**Finding a crystal with a given band gap among crystals that contain gallium**

The task: find one of 11 crystals that contain gallium whose band gap is 1.446 eV, within 0.200 eV. We calculate candidates one by one with HSE06 in VASP 6.6.1. Before these calculations we relax all structures with PBE.

The mean atomic mass of every candidate is already known. The table lists it.

| candidate | mean atomic mass (u) |
|---|---|
| ScGaAs2 (R3m) | 66.1 |
| GaCuPCl (R3m) | 49.9 |
| Al3GaAsP3 (Pmm2) | 39.8 |
| Al2Ga2Sb3As (R3m) | 79.2 |
| Al2GaP3 (P3m1) | 36.1 |
| GaIn4AsP4 (Imm2) | 72.8 |
| Li2AlGaGe2 (R3m) | 42.6 |
| GaCuSeS (I2_12_12_1) | 61.1 |
| ScGaCu2O4 (P-3m1) | 38.2 |
| LaGaB2O6 (R3) | 32.6 |
| Y3GaO6 (R3) | 43.2 |

Among crystals that contain gallium, a higher mean atomic mass mostly goes with a smaller band gap, as earlier results show. This guides our next pick.

1. The search begins with Al2GaP3, at a band gap of 2.302 eV.
2. Too high. Y3GaO6 has a higher mean atomic mass, 43.2 u. Its result is 5.707 eV.
3. Against expectation, Y3GaO6 takes us further from the target. Other factors besides the mean atomic mass matter. We keep searching. We need a lower value, so we move to a higher mean atomic mass. GaIn4AsP4 has 72.8 u and gives 1.054 eV.
4. A straight line through the two latest results points to a mean atomic mass near 70.3 u. The remaining candidate closest to this is ScGaAs2 (66.1 u). The calculation yields 1.406 eV.

This is within the tolerance of the target, and the search stops after four runs.